The question was what biaxial strain in the (110) plane brings the Fermi velocity of AlPt3 (Cu3Au type) to 3.81 ×10⁵ m/s, give or take 0.01 ×10⁵ m/s. I searched for the answer with LDA in FLEUR MaX-R8.1. The atomic positions and cells were taken from a prior r2SCAN relaxation. Of all the settings, only -1.6, -0.8, 0, +0.8 and +1.6 % are open to me for runs.

The first calculation was at -1.6 %. It came out at 3.90 ×10⁵ m/s. The value from my first run was too high, and that run had used the last setting available in that direction. That left one side only, so I tried 0 % and got 3.84 ×10⁵ m/s.

A straight line through the last two runs reaches the target at about +0.80 %. The nearest setting I could use was +0.8 %, and it gave 3.81 ×10⁵ m/s. This is close enough to 3.81 ×10⁵ m/s, and the search ended with that run.